# Search among crystals of space group P3m1 for a target minimum optical phonon frequency

Among 15 crystals of space group P3m1, one with a minimum optical phonon frequency of 66 cm⁻¹ is sought. The tolerance is 6 cm⁻¹. Calculations use PET-MAD-S 1.6+D3(BJ) in UPET and cover one candidate per run. The candidates and their known mean atomic masses are as follows.

```
candidate   mean atomic mass (u)
TiSn4Se2S8                  62.5
MgZnHgS3                    64.4
MgGeN2                      31.2
GaAlP2                      39.7
Si3GeC4                     25.6
Ga8Se7S                     71.4
Al3As2P                     43.6
Ga3InSb4                   101.4
Cd2TeS                      96.1
GaAl3N4                     25.8
Al2GaP2N                    33.3
AlCuTe2                     86.4
TiSn2Se2S4                  63.5
W2Mo2TeSe7                 103.3
Al2SbP                      51.7
```

The choice of candidates relies on earlier results for crystals of space group P3m1. There, the minimum optical phonon frequency mostly falls as the mean atomic mass rises. Those with a higher mean atomic mass mostly have a lower minimum optical phonon frequency. The search starts with MgGeN2. The calculated minimum optical phonon frequency is 170 cm⁻¹. The value lies above the target. So the next candidate should have a higher mean atomic mass. AlCuTe2 is chosen, at 86.4 u. Its result is 42 cm⁻¹. A linear estimate from the last two results gives a mean atomic mass of about 76.1 u. The closest remaining candidate is Ga8Se7S, with 71.4 u. Its result is 13 cm⁻¹. The step to Ga8Se7S went the wrong way. The mean atomic mass is therefore not the only factor. Since the value is too low, Al3As2P follows. Its mean atomic mass of 43.6 u is lower. The calculation gives 68 cm⁻¹. This is the crystal looked for. The search concludes.